I am looking for the biaxial strain in the (001) plane at which the density of Mn3Co3Pt2 (P4mm) comes to 11.45 g/cm³ (within 0.02 g/cm³), using PBE in the unnamed plane-wave code. My runs are restricted to -2, -1, 0, +1 and +2 %.

I started at 0 %, which gives 11.37 g/cm³.

The value so far was too low. Since stretching a crystal usually lowers its density, I moved to −2 %, on the side this points to, and obtained 11.56 g/cm³.

From a straight line through the two most recent points, the target should be near −0.8 %. Running at −1 %, the closest available setting, gives 11.45 g/cm³.

That is close enough to the target of 11.45 g/cm³, and the search ends here.